PBE calculations in VASP are run one candidate at a time to find which of 12 crystals that contain indium has a minimum optical phonon frequency of 57 cm⁻¹, within 3 cm⁻¹.

For the candidates, earlier calculations provide the volume per atom listed here.

| candidate | structure | volume per atom (Å³) |
|---|---|---|
| AlInP2 | P-4m2 | 23.4 |
| Al2In3As4P | R3m | 26.4 |
| In2S3 | R-3 | 23.9 |
| InAgS2 | I-42d | 25.2 |
| In4Sb3P | Pmm2 | 33.8 |
| AlInPt5 | P4/mmm | 16.7 |
| In4AsN3 | P-43m | 19.0 |
| Al2InN3 | P-3m1 | 9.9 |
| GaIn2SbAs2 | P-3m1 | 24.0 |
| Al3In2SbAs4 | R3m | 27.2 |
| In2CO | P3m1 | 17.1 |
| LiInTe2 | I-42d | 34.1 |

For crystals that contain indium, earlier results indicate that the minimum optical phonon frequency is mostly lower where the volume per atom is larger, which informs the choice of candidate.

For the first candidate, In4AsN3, the result is 82 cm⁻¹. GaIn2SbAs2 follows, as its volume per atom of 24.0 Å³ is larger and the last result was too high. The result is 49 cm⁻¹. A straight line through the last two results puts the target at a volume per atom of about 22.8 Å³. Of those left, AlInP2 comes nearest (23.4 Å³), and it gives 100 cm⁻¹. Since the result is too high, In2S3 is chosen for its larger volume per atom (23.9 Å³). It gives 56 cm⁻¹. That value lies within the tolerance, and the search among crystals ends here after four runs.